We seek the number of layers for which the minimum direct gap of SnS2 (CdI2 type) equals 2.128 eV within 0.007 eV. The calculations are done with r2SCAN+D3(BJ) using VASP 6.6.1. The set of possible settings was limited to 1, 2, 3 and 5 layers.

The starting point is 5 layers. It gives 2.094 eV. Since the first setting lies at one end of the range, a result that is too low leaves only one side open. The search moves to 2 layers. This run gives 2.150 eV.

The results at 2 layers and 5 layers bracket the target. So 3 layers, which lies in between, is tried next. The result is 2.133 eV. This value meets the target of 2.128 eV within the tolerance. The search is complete.